Using WC in SIESTA, we calculate the band gap of 11 films that contain gallium one by one until a value of 0.91 eV, within 0.07 eV, is found.

For each candidate, the mean nearest-neighbour distance is already known from earlier calculations, and we list it below.

\begin{tabular}{lrrr}
\hline
candidate & crystal structure & film & mean nearest-neighbour distance (Å) \\
\hline
GaAs(110) & zinc blende & 12.1 Å & 2.458 \\
GaInAsP(11-20) & R3m & 4.0 Å & 2.410 \\
GaCuSe2(110) & I-42d & 11.9 Å & 2.400 \\
Y3GaO6(0001) & – & 10 Å, Ga at the surface & 2.071 \\
GaInPd(010) & – & 7 Å, Ga at the surface & 2.698 \\
Ga2Se3(10-11) & R-3c & 8.0 Å & 2.501 \\
GaIn2P3(100) & I-4m2 & 6.1 Å & 2.470 \\
AlGaInN3(100) & – & 10 Å, Ga at the surface & 1.946 \\
GaInBi2(11-20) & R-3m & 4.3 Å & 2.865 \\
Nb3GaSi3As2(100) & – & 10 Å, Ga at the surface & 2.582 \\
GaBi(110) & zinc blende & 11.4 Å & 2.751 \\
\hline
\end{tabular}

The search is guided by a trend seen in earlier results for films that contain gallium, namely that those with a larger mean nearest-neighbour distance mostly have a smaller band gap. Our first calculation is for GaBi(110), and the result is 0.00 eV. The result lies below the target, and we therefore turn to a crystal with a smaller mean nearest-neighbour distance: Ga2Se3(10-11), whose mean nearest-neighbour distance is 2.501 Å. It gives 0.76 eV. A linear estimate based on the last two points places the target at a mean nearest-neighbour distance of roughly 2.452 Å. We therefore calculate GaAs(110), whose mean nearest-neighbour distance of 2.458 Å is closest, and obtain 0.96 eV. The result agrees with the target within the tolerance, so the search ends with this crystal.